The mean nearest-neighbour distance of Al3Cu2Rh (Fmm2) depends on the pressure. Runs with r2SCAN in VASP 6.6.1 are used to find where it comes to 2.442 Å, within 0.004 Å. Runs can only be done at 0, 2.5, 5 and 10 GPa. Nothing in between is available.

We start at 2.5 GPa and obtain 2.451 Å. The value so far is too high. Since pressure usually brings the atoms closer together, the next run moves to 10 GPa, which gives 2.379 Å. The results at 2.5 GPa and 10 GPa enclose the target. At 5 GPa, between them, the calculation gives 2.432 Å. No available setting meets the tolerance. The neighbours 2.5 GPa and 5 GPa bracket 2.442 Å, and of these 2.5 GPa comes closest at 2.451 Å. Linear interpolation puts the target near 3.7 GPa.